Finding a target substitution energy among tellurium-doped crystals

Which of 12 tellurium-doped crystals has a substitution energy of 1.13 eV, within 0.05 eV? We calculate the substitution energy with rVV10 in the unnamed code, one candidate at a time. Each candidate's change in volume per atom has been calculated before. The values are listed below.

| candidate | crystal structure | defect | change in volume (%) |
|---|---|---|---|
| GeSe | Pnma | Te-doped, cell of 32 atoms | 2.0 |
| TiSe2 | CdI2 type | Te-doped, cell of 27 atoms | 3.6 |
| NbMoS4 | Cm | Te-doped, cell of 36 atoms | 2.1 |
| GaS | R-3m | Te-doped, cell of 52 atoms | 1.9 |
| Ga3Se2S | P3m1 | Te-doped, cell of 36 atoms | 1.4 |
| GeS2 | P4_2/nmc | Te-doped, cell of 24 atoms | 3.6 |
| InSe | P6_3/mmc | Te-doped, cell of 32 atoms | 1.3 |
| HfTiSe2S2 | P3m1 | Te-doped, cell of 24 atoms | 2.8 |
| NbWSeS3 | Cm | Te-doped, cell of 24 atoms | 1.5 |
| SnS2 | P6_3mc | Te-doped, cell of 54 atoms | 0.4 |
| Al3Ga5Se4S4 | P3m1 | Te-doped, cell of 48 atoms | 1.9 |
| Sb8Se3 | R-3m | Te-doped, cell of 33 atoms | 1.1 |

Earlier results for tellurium-doped crystals show that a larger change in volume per atom mostly goes with a higher substitution energy. This guides the choice.

1. The search begins with Te-doped Sb8Se3, which gives 0.24 eV.
2. The result is below the target. Next: a crystal with a larger change in volume per atom, namely Te-doped GeSe (2.0 %). Result: 1.43 eV.
3. Too high. We move to a smaller change in volume per atom and pick Te-doped NbWSeS3, whose change in volume per atom is 1.5 %. This gives 0.85 eV.
4. Since the result is too low, we choose a crystal with a larger change in volume per atom. This is Te-doped GaS, at 1.9 %. Its result is 1.12 eV.

So the search ends with this crystal, close enough to 1.13 eV.